We have 13 crystals that contain sodium and want one with a minimum direct gap of 4.67 eV, give or take 0.20 eV. The minimum direct gap is calculated with WC, using Quantum ESPRESSO, for one crystal at a time. Before these calculations, the structures had been relaxed with r2SCAN, which is not the method used for the values here.

We do know one thing in advance: the mean atomic mass of each candidate, listed below.

| candidate | structure | mean atomic mass (u) |
|---|---|---|
| Na2HgSiO4 | C222_1 | 42.33 |
| Na2CdSiO4 | C222_1 | 31.31 |
| NaLiLa2Hf4O12 | P1 | 60.68 |
| NaCNO | R3m | 16.25 |
| NaSbO2 | C2/c | 44.19 |
| NaBiO3 | R-3c | 55.99 |
| NaPbI3 | cubic perovskite | 122.18 |
| Na3BrCl2 | I4/mmm | 36.63 |
| NaLiSc2Hf4O12 | Pm | 51.29 |
| Na3SeO4F | I4/mcm | 25.66 |
| NaLiHf4Bi2O12 | Pm | 67.69 |
| NaLaSi2O6 | P4/mmm | 31.41 |
| NaBiO3 | R3c | 55.99 |

We can use what is known about crystals that contain sodium. In earlier results, those with a higher mean atomic mass mostly had a smaller minimum direct gap, and we choose the next candidate accordingly.

Our first calculation is for NaLaSi2O6, with a result of 3.99 eV. That is too low, so we turn to a crystal with a lower mean atomic mass: NaCNO, with 16.25 u. It gives 4.71 eV. This crystal is the one we were looking for, since its result lies within the tolerance of the target.